The question here is which pressure brings the lattice parameter c of BaSnO3 (R-3) to 16.64 Å, with a tolerance of 0.09 Å. The runs were done with PBEsol in Quantum ESPRESSO. The set of possible settings is limited to 0, 5, 10, 15 and 20 GPa.

Our first run is at 10 GPa. It yields 16.18 Å.

Our value is too low. It is known that pressure usually shortens the lattice parameters. Following that, we try 0 GPa and obtain 17.15 Å.

A straight line through the last two runs reaches the target at about 5.3 GPa. The nearest available setting is 5 GPa, which gives 16.66 Å.

The result lies within the tolerance, and the search is done after three runs.